**Finding the biaxial strain in the (001) plane that gives MgAl4CdO8 (F-43m) a target density**

For MgAl4CdO8 (F-43m), we search for the biaxial strain in the (001) plane that gives a density of 4.352 g/cm³ within 0.010 g/cm³, using PBE in VASP. A run is possible at -3, -1.5, 0, +1.5 and +3 %, and at no setting in between or beyond.

Starting at 0 %, the calculation gives 4.277 g/cm³. The value so far is too low. Since stretching a crystal usually lowers its density, the search moves to -1.5 %, which gives 4.329 g/cm³.

That step points the right way but falls short, so we go further, to -3 %, which yields 4.383 g/cm³. Between -3 % and -1.5 % the result passes the target of 4.352 g/cm³, but both values stay outside the tolerance and no further setting is available. The best result is 4.329 g/cm³, at -1.5 %. A straight line through the two results reaches the target at about -2.1 %.